# Crystals of space group I4/mcm screened for a target formation energy

The question addressed here is which of 10 crystals of space group I4/mcm reaches a formation energy of -2.140 eV/atom, with a tolerance of 0.100 eV/atom. It is answered by calculating the formation energy with SevenNet-0 in SevenNet, candidate by candidate.

Each candidate is listed below with its previously known mean atomic mass.

| candidate | mean atomic mass (u) |
|---|---|
| AlInO3 | 38 |
| Hf2Co | 139 |
| SrRuO3 | 47 |
| MgTiO3 | 24 |
| LaAlO3 | 43 |
| Hf2Ge | 143 |
| MgHfO3 | 50 |
| AlBiO3 | 57 |
| Zn2Ag | 80 |
| MgZrO3 | 33 |

In earlier results for crystals of space group I4/mcm, those with a higher mean atomic mass have, for the most part, a higher formation energy. The selection of candidates takes this into account. Calculated first, MgTiO3 gives a formation energy of -2.740 eV/atom. Too low. The search turns to SrRuO3, whose mean atomic mass of 47 u is higher, and finds -1.796 eV/atom. From the last two results, a linear estimate suggests a mean atomic mass of about 39 u. The nearest candidate still available is AlInO3, with a mean atomic mass of 38 u. It returns -2.122 eV/atom. With this result inside the tolerance, the crystal sought has been found after three runs.